The minimum direct gap of SiO2 (rutile) as a function of strain along [001] under uniaxial stress: work so far

At which strain along [001] under uniaxial stress does SiO2 (rutile) reach a minimum direct gap of 5.456 eV, within 0.030 eV? We settle this with LDA calculations done in GPAW. We did not relax the structures with the same method. They had been relaxed with PBEsol before these calculations. Only the settings -3, -2, -1 and 0 % are available for runs.

The search begins at 0 %, with a result of 5.118 eV.

The first run already used the setting at the end of the range, and its value came out too low. Only settings on one side remain, so the next run used -2 %, which gave 5.378 eV.

The last two runs define a straight line that crosses the target at about -2.6 %. At -3 %, the closest setting we can use, the result is 5.503 eV.

We stopped here with no setting inside the tolerance. The results for -3 % and -2 %, two neighbouring settings, lie on either side of 5.456 eV. The closest is -3 % with 5.503 eV, and a straight line between the two points reaches the target near -2.6 %.